ZrHfN (Cmmm): adjusting the biaxial strain in the (100) plane to set the density

To find the biaxial strain in the (100) plane at which ZrHfN (Cmmm) has a density of 9.98 g/cm³ (within 0.02 g/cm³), I ran PBE calculations in CP2K 2026.2. Runs are restricted to the following settings: -2.4, -1.6, -0.8 and 0 %.

I started at 0 %, which gives 9.86 g/cm³. So far the value is too low. The next setting follows from the fact that stretching a crystal usually lowers its density, which points to −0.8 %. Its result is 9.97 g/cm³. That meets the target within the tolerance, and the search ends there.